Which biaxial strain in the (0001) plane gives BN (P-6m2) an elastic constant C11 of 801.5 GPa, allowing 20.0 GPa? The answer comes from calculations with rev-vdW-DF2, run in Quantum ESPRESSO. Runs can only be done at -3, -1.5, 0, +1.5 and +3 %. Nothing in between is available.

The first run, at 0 %, gives 883.0 GPa.

The first value lies above the target. Which way to move is not yet known, so a second run follows at +1.5 %, with 799.6 GPa.

The target of 801.5 GPa is met within the tolerance, and the search finishes after two runs.